**Adjusting strain along [001] under uniaxial stress to reach a target band gap for Ba2TiSnO6 (P4/mmm)**

Using r2SCAN+rVV10 in VASP, I search for the strain along [001] under uniaxial stress that gives Ba2TiSnO6 (P4/mmm) a band gap of 2.895 eV, with a tolerance of 0.005 eV. I took the structures from an earlier relaxation with r2SCAN. In this workflow I am limited to the settings -1, 0, +1 and +2 %.

At -1 %, the first calculation yields 3.004 eV. Because the first run, at the end of the range, gave a value that was too high, I could only move in one direction. I chose +1 % and obtained 2.935 eV. Drawing a straight line through the last two points, I expect the target at about +2.2 %. The run at +2 %, the nearest setting, gives 2.898 eV. With 2.898 eV at +2 %, the target of 2.895 eV is reached within tolerance after three runs.